Which of these 10 crystals of space group P3m1 has a band gap of 1.121 eV, within 0.040 eV? The band gap is calculated for one candidate at a time with HSE06@PBE in GPAW. The geometries used here had been relaxed with PBE+D3(BJ) first.

The table below gives the mean atomic mass of each candidate, which is known beforehand.

```
candidate,mean atomic mass (u)
Hf2Sn2SeS7,75
W3MoSe4S4,91
ZnCd3Br2Cl6,65
Ga8TeSe7,77
AlGa4In3S8,57
W2Mo2Se3S5,80
GaB3PN3,22
AlGa2InSe4,75
Ga2In6Se5S3,82
ZrSnS4,56
```

In earlier results for crystals of space group P3m1, the band gap was mostly smaller where the mean atomic mass was higher. This helps decide which candidate to try. The first candidate is AlGa2InSe4. Its band gap comes out at 1.497 eV. That is above the target. A crystal with a higher mean atomic mass should help, so Ga2In6Se5S3 (82 u) is next, giving 1.095 eV. This is the one. No further candidates are needed.